We want the share of Zn replaced by Be at which ZnSe (zinc blende) has a bulk modulus of 66 GPa, with a tolerance of 1 GPa. Each run is a PBEsol calculation in Quantum ESPRESSO. The available settings are 0, 25, 50, 75 and 100 %. Values between them cannot be run.

The first run, at 100 %, gives 80 GPa.

The result of the first run, made at the edge of the range of settings, was above the target. This leaves settings on one side only. Of these, 50 % is run next, with the result 73 GPa.

The direction was right, but the step was too small. A run at 0 %, further in the same direction, gives 66 GPa.

The result meets the target of 66 GPa within the tolerance. The search stops here.